### Screening crystals that contain phosphorus for a set value of band gap

Which of 10 crystals that contain phosphorus has a band gap of 2.033 eV, within 0.100 eV? We calculate the band gap for one candidate at a time, with TASK in VASP 6.6.1. Before these calculations, all structures had been relaxed with PBEsol.

For guidance, the table gives the mean atomic mass of every candidate, already known.

| candidate | mean atomic mass (u) |
|---|---|
| AlGaAsP (Pmm2) | 50.7 |
| Mn3P4 (Immm) | 41.2 |
| CsNa2P (Heusler) | 52.5 |
| B3AsP2 (Pmm2) | 28.2 |
| Co3P4 (Immm) | 43.0 |
| Al3As2P (I-4m2) | 43.6 |
| Al2GaInP4 (R3m) | 45.3 |
| Al3In2As4P (Imm2) | 64.1 |
| ZnBeGeSnP4 (I-4) | 48.7 |
| Be2GeSnP4 (I-4) | 41.7 |

Earlier results for crystals that contain phosphorus show that those with a higher mean atomic mass mostly have a larger band gap. This guides the choice.

The first candidate is Be2GeSnP4, with a band gap of 1.296 eV.

This is too low, so next is a crystal with a higher mean atomic mass: ZnBeGeSnP4, with 48.7 u. It gives 1.442 eV.

Since the value is too low, we pick CsNa2P, whose mean atomic mass is higher at 52.5 u. The result is 2.472 eV.

A straight line through the last two results meets the target at a mean atomic mass of about 50.9 u, so we calculate AlGaAsP, the nearest remaining at 50.7 u, and get 2.091 eV.

This crystal is therefore the one looked for. Search complete after four runs.